We searched 8 films that contain cobalt for one with a density of states at the Fermi level of 0.8 states/eV per atom (within 0.1 states/eV per atom). Candidates were calculated one after another with PBEsol in VASP.

The table below lists the mean nearest-neighbour distance of each candidate, taken from earlier calculations.

| candidate | crystal structure | film | mean nearest-neighbour distance (Å) |
|---|---|---|---|
| Fe2Co3(111) | – | 10 Å, Fe at the surface | 2.444 |
| CoPdSi2(001) | P2_1 | 13.8 Å | 2.333 |
| Co3Pt2(111) | – | 10 Å, Pt at the surface | 2.435 |
| Co2NiSi6(100) | I4/mmm | 5.6 Å | 2.285 |
| Co3Se4(001) | C2/m | 5.3 Å | 2.183 |
| Co3Pd2(111) | – | 10 Å, Pd at the surface | 2.437 |
| CoNiB2(100) | Pmn2_1 | 8.9 Å | 1.922 |
| Co2Ru(0001) | CdI2 type | 18.3 Å | 2.471 |

Earlier results for films that contain cobalt showed that those with a larger mean nearest-neighbour distance mostly have a higher density of states at the Fermi level. This guided the choice of candidates.

The search began with CoNiB2(100). Its density of states at the Fermi level was 0.6 states/eV per atom. Too low. The next candidate, Co3Se4(001), had a larger mean nearest-neighbour distance of 2.183 Å and came out at 0.8 states/eV per atom. It was within the tolerance, so this crystal was the one sought and the search stopped.